We sought the share of C replaced by Ge at which the density of Si3Sn2C5 (P3m1) reaches 4.63 g/cm³, within 0.02 g/cm³. The density was calculated with PBE in GPAW. Only 0, 20, 60, 80 and 100 % are available as settings for the runs.

We started at 100 %. This gives 4.54 g/cm³.

An extreme setting was tried first. It gave a value that was too low, which left settings on one side only. The second run, with 80 %, gave 4.62 g/cm³. The target was 4.63 g/cm³, and this result is within the tolerance. The search ended after two runs.